## Selecting, from crystals of space group I4/mmm, a crystal of given elastic constant C44

This section searches 11 crystals of space group I4/mmm for one whose elastic constant C44 equals 45 GPa, allowing a deviation of 3 GPa. Each candidate is calculated separately in the unnamed code with r2SCAN.

The volume per atom of each candidate is known from earlier calculations and is listed in the following table.

| candidate | volume per atom (Å³) |
|---|---|
| ThAl8Ni4 | 14.6 |
| Sc2Ga4FeGe2 | 17.0 |
| ThPd2Ge2 | 18.9 |
| ZrCo2Si2 | 13.3 |
| TiW2 | 15.9 |
| Cr2Ga | 12.3 |
| TiMo2 | 15.7 |
| Pd3Mo | 14.8 |
| Ba3Zr2O7 | 16.1 |
| Zr3HfN4 | 11.9 |
| Al4Co2CuRu | 12.2 |

Earlier results for crystals of space group I4/mmm show that those with a larger volume per atom mostly have a lower elastic constant C44. This tendency guides the choice of candidates here.

The first candidate is Al4Co2CuRu, with an elastic constant C44 of 138 GPa. Since the result exceeds the target, the next candidate is chosen with a larger volume per atom. This is Sc2Ga4FeGe2, with a volume per atom of 17.0 Å³, and its calculation yields 45 GPa. This crystal is therefore the one that was sought, and the search ends after two runs.